## Band gap across sheets that contain sulfur: searching for a target value

We have 11 sheets that contain sulfur and want the one whose band gap is 1.9 eV, give or take 0.1 eV. Each candidate is calculated separately with SCAN in VASP.

The mean nearest-neighbour distance of every candidate is available from previous calculations, listed below.

| candidate | mean nearest-neighbour distance (Å) |
|---|---|
| PtS2 | 2.37 |
| CaAl2S4 | 2.29 |
| Bi2Sb2Te4SeS | 2.96 |
| MoS2 | 2.40 |
| BeAl2S4 | 2.23 |
| W2Se3S | 2.50 |
| Mo2Te2SeS | 2.52 |
| SnS2 | 2.57 |
| MgAl2S4 | 2.26 |
| W3SeS5 | 2.41 |
| GaInSeS | 2.50 |

For sheets that contain sulfur, previous results suggest that the mean nearest-neighbour distance and the band gap tend to move in opposite directions. So a candidate with a larger mean nearest-neighbour distance is likely to have a smaller band gap.

First up is GaInSeS, with a band gap of 2.2 eV.

The result is above the target, so I moved to a crystal with a larger mean nearest-neighbour distance, namely SnS2 (2.57 Å). That gives 1.9 eV.

So this crystal is the one, found after two runs.